To pin down the thickness of a film with (010) faces at which Ta2WCN2 (Amm2) had a density of states near the Fermi level of 0.58 states/eV per atom, within 0.03 states/eV per atom, a series of PBE runs was made in SIESTA. Only a fixed set of settings was available for the simulations: 4.6, 9.2, 13.8 and 18.4 Å.

A first calculation at 13.8 Å yielded 0.45 states/eV per atom.

That was too low, and a single run could not show which way to go, so a second run followed at 9.2 Å. It gave 0.58 states/eV per atom.

That was close enough to 0.58 states/eV per atom, and the search ended after two runs.